### Volume per atom of In (I4/mmm) as a function of share of In replaced by Al, and where it meets the target

The question here is at which share of In replaced by Al the volume per atom of In (I4/mmm) reaches 18.526 Å³, within 0.500 Å³. I answered it with r2SCAN calculations in GPAW. I should say that runs are possible at 0, 25, 50, 75 and 100 % and at nothing in between.

The first setting tried was 0 %, and it gave 25.955 Å³.
The first run was at one end of the available settings, and its result came out too high. That leaves only the settings on one side, so the next run used 50 %, which gives 21.186 Å³.
Going by a straight line through the last two points, the target should be reached near 78 %. The nearest available setting, 75 %, gave 18.413 Å³.
That meets the target within the tolerance, so there was no need to go further. In all, the search used three runs.

Here are all the runs described above, in the order I made them.

```
share replaced (%)  volume per atom (Å³)
0                                 25.955
50                                21.186
75                                18.413
```